Which of the crystals that contain phosphorus has the maximum zone-centre phonon frequency without LO shift I was after

I searched 16 crystals that contain phosphorus for a maximum zone-centre phonon frequency without LO shift of 233.5 cm⁻¹, with a tolerance of 20.0 cm⁻¹, calculating one candidate at a time with PBEsol in VASP. Here are the candidates with their known mean atomic mass:

```
candidate   structure  mean atomic mass (u)
CsZnP           P-6m2                  76.4
GaBSbP3          P3m1                  49.2
Ca3Ag3BiP2        P-6                  79.4
AlGaInP3           Cm                  50.7
CeP         rock salt                  85.5
Ga2CuPS2        I-4m2                  49.7
TiP          P6_3/mmc                  39.4
In2Ni3PBr         R3m                  73.8
Al2Ga2InP5        R3m                  46.3
ErP         rock salt                  99.1
Al2InP2N         Imm2                  40.8
In5AsP4           I-4                  77.3
GaIn3P4         P-4m2                  67.3
Al3GaAs2P2      P-4m2                  45.3
B3AsPN           P3m1                  25.4
AlGaAsP           R3m                  50.7
```

In earlier results for crystals that contain phosphorus, the ones with a higher mean atomic mass mostly had a lower maximum zone-centre phonon frequency without LO shift, which is what I used here.

For In5AsP4, my first candidate, the maximum zone-centre phonon frequency without LO shift is 332.7 cm⁻¹.

This is too high, so a crystal with a higher mean atomic mass is next: CeP, with 85.5 u. It gives 269.7 cm⁻¹.

With the value too high, the next candidate is ErP, with a higher mean atomic mass (99.1 u). It yields 242.3 cm⁻¹.

So this is the crystal I was looking for.